### Setting the effective hole mass of ZnCd3SeS3 (Pm) by means of the strain along [010] under uniaxial stress

The question here is at which strain along [010] under uniaxial stress the effective hole mass of ZnCd3SeS3 (Pm) reaches 0.500 mₑ, within 0.006 mₑ. I answered it with GLLB-SC calculations in GPAW. The structures used here had previously been relaxed with r2SCAN. I could run the calculations only at the following settings: 0, +0.75, +1.5 and +2.25 %.

At 0 %, the first calculation yielded 0.384 mₑ. Since the first result, taken at the outermost setting, was too low, only one direction was left to explore. The next run used +0.75 % and returned 0.385 mₑ. That step moved toward the target without reaching it. The next run, further on at +1.5 %, gave 0.387 mₑ. The direction was correct, the distance not. At +2.25 %, further along, the result was 0.498 mₑ. The result meets the target of 0.500 mₑ within the tolerance, which ended the search after four runs.